The task is to determine the biaxial strain in the (001) plane that brings the band gap of ZrTiO4 (Pmma) to 2.050 eV ± 0.020 eV, by calculations with PBEsol in the unnamed code. Only the settings -4.5, -3, -1.5 and 0 % can be computed.

Starting at −4.5 %, the calculation returns 2.520 eV.

A value too high at the extreme setting leaves settings on one side only. Of these, −1.5 % comes next. Its result is 2.189 eV.

By a linear estimate from the two most recent runs, the target lies at about −0.2 %. At 0 %, the nearest available setting, the result is 2.061 eV.

The search ends here, after three runs. The result is within the tolerance.

For reference, the runs are tabulated below in the sequence in which they were carried out.

| strain (%) | band gap (eV) |
|---|---|
| −4.5 | 2.520 |
| −1.5 | 2.189 |
| 0 | 2.061 |